### Which pressure brings ZnTe (zinc blende) to the wanted band gap?

Our target is a band gap of 1.35 eV for ZnTe (zinc blende), within 0.01 eV. We vary the pressure and calculate each setting with PBEsol in GPAW 26.7.0. At present the workflow accepts just the settings 0, 0.5, 1, 1.5 and 2 GPa.

The first result is 1.28 eV, at 0 GPa. At the outermost setting the first run gives a value that is too low. The remaining candidates all lie on one side, and the next run, with 1 GPa, gives 1.37 eV. With the target bracketed by 0 GPa and 1 GPa, we choose 0.5 GPa next and obtain 1.32 eV. Between 0.5 GPa and 1 GPa, which sit next to each other among the available settings, the result crosses 1.35 eV without either run landing within the tolerance. The search reports 1 GPa as the closest, at 1.37 eV. Linear interpolation gives about 0.80 GPa.